To find the strain along [100] under uniaxial stress that brings the volume per atom of BaRh2As2 (I4/mmm) to 21.69 Å³ (within 0.01 Å³), I ran a series of r2SCAN calculations with GPAW. You can't pick an arbitrary value here. Runs are possible only at -1, 0, +1 and +2 %.

I started at 0 %, which gives 21.62 Å³. The value so far is too low. Since stretching a crystal usually gives it more volume, the next setting to try is +2 %, and that gives 21.77 Å³. A straight line through the last two runs reaches the target at about +0.9 %. The nearest available setting is +1 %, which gives 21.69 Å³. That is within the tolerance, so the search stops here.